We're looking among 10 crystals with the Heusler structure for one with a lattice parameter a of 6.0864 Å, to within 0.0200 Å. We work through them one by one, using r2SCAN+rVV10 in VASP. What we do know up front is the mean atomic mass of every candidate:

```
candidate  mean atomic mass (u)
LiAl2Pt                    64.0
FeCoNi2                    58.0
HfGaNi2                    91.4
TaAlRu2                   102.5
LiGa2Pt                    85.4
TaAlOs2                   147.1
Cd2AgAu                   132.4
TiNbRu2                    85.7
LiIn2Pt                   107.9
NiAg2Sn                    98.3
```

Here's a helpful pattern: among crystals with the Heusler structure, the mean atomic mass and the lattice parameter a tend to rise together. A higher mean atomic mass mostly means a larger lattice parameter a.

First up is LiIn2Pt: 6.5269 Å. The value being too high, the search turns to FeCoNi2, which has a lower mean atomic mass (58.0 u). Its calculated value is 5.6273 Å. A linear estimate from the last two runs points to a mean atomic mass of around 83.5 u. So next is LiGa2Pt, at 85.4 u, and the result is 6.0866 Å. So this is the crystal we were looking for.